**Search over strain along [110] under uniaxial stress for a set volume per atom in ZrCo2Si2 (I4/mmm)**

The target is a volume per atom of 13.036 Å³ for ZrCo2Si2 (I4/mmm), with a tolerance of 0.008 Å³. The setting varied is strain along [110] under uniaxial stress. Each run is a PBEsol calculation in VASP. Only -2.25, -1.5, -0.75 and 0 % can be used as settings.

The first calculation is done at 0 %. It gives 13.152 Å³.

The value so far is too high. It is known that stretching a crystal usually gives it more volume. The next setting is therefore -0.75 %. It gives 13.098 Å³.

The last two points, joined by a straight line, meet the target at about -1.61 %. The closest setting on offer is -1.5 %. There the value is 13.042 Å³.

The result meets the target within the tolerance. No further runs are needed.

The complete set of runs is tabulated here in sequence.

\begin{tabular}{lr}
\hline
strain (\%) & volume per atom (Å³) \\
\hline
0 & 13.152 \\
-0.75 & 13.098 \\
-1.5 & 13.042 \\
\hline
\end{tabular}